## Searching crystals of space group P4/mmm that contain oxygen for a target Young's modulus

One at a time, 12 crystals of space group P4/mmm that contain oxygen are calculated with PBE in VASP 6.6.1 until one shows a Young's modulus of 89.08 GPa, within 6.00 GPa. The table below summarises the formation energy of the candidates, known from earlier calculations.

| candidate | formation energy (eV/atom) |
|---|---|
| Sr2GaSbO6 | -2.1713 |
| Ba2ZrHfO6 | -3.3370 |
| Ca2NbAlO6 | -2.9439 |
| KCuO | -0.8886 |
| Sr2ZrHfO6 | -3.3243 |
| Ba2ZrPbO6 | -2.4798 |
| Sr2ZrTiO6 | -3.2029 |
| Ba2ZrSnO6 | -2.7527 |
| NaLaTi2O6 | -3.0606 |
| LiAgO | -0.9298 |
| Rb2Sn2O5 | -1.4453 |
| SrCaSn2O6 | -2.1222 |

The choice is guided by earlier results for crystals of space group P4/mmm that contain oxygen: in these, a higher formation energy mostly comes with a lower Young's modulus.

First comes Sr2ZrHfO6, with a Young's modulus of 236.58 GPa. Too high a result calls for a higher formation energy, and Rb2Sn2O5, with -1.4453 eV/atom, gives 90.79 GPa. Since this is within the tolerance of the target value, this crystal is the one that was looked for, found after two runs.